Calculations with PBEsol+D3(BJ) in GPAW 26.7.0 are carried out at several settings of biaxial strain in its plane in order to determine where the film height of BiSbTe3 (single layer) reaches 7.40 Å, within 0.01 Å. The set of admissible settings is restricted to -1, -0.5, 0, +0.5 and +1 %.

An initial calculation at 0 % yields 7.44 Å. The value exceeds the target, but one run alone does not indicate the direction of change. A second calculation at +0.5 % gives 7.40 Å. The result matches the target within the tolerance, and the workflow stops after two runs.